**Finding the pressure at which Pb2SeS (R-3m) reaches a target minimum direct gap**

To answer at which pressure the minimum direct gap of Pb2SeS (R-3m) reaches 0.31 eV within 0.01 eV, runs with rev-vdW-DF2 in VASP are carried out. Only the settings 0, 0.5, 1 and 2 GPa were available for the runs.

At 2 GPa, the first run yields 0.25 eV. Because the opening run already used the outermost setting and came out too low, the search could move in one direction only. The next run used 0.5 GPa, with the result 0.34 eV. Linear estimation from the last two runs gives about 1.00 GPa. Of the available settings, 1 GPa lies nearest, and it yields 0.31 eV. Since this result is close enough to the target of 0.31 eV, the search ends.